This section reports on a search for the biaxial strain in the (001) plane at which Ga5InN6 (Cm) attains a volume per atom of 12.29 Å³, with a tolerance of 0.03 Å³. All runs use PBE in VASP 6.6.1. Only the settings -2, -1, 0, +1 and +2 % are open to calculation in the present work.

The initial run was made at 0 % and produced 12.44 Å³. Because stretching a crystal usually gives it more volume, a value that is too high indicates which side of the range to pursue. The run at −1 % was chosen on that basis and yields 12.29 Å³. The result is within the tolerance, so no further runs are required.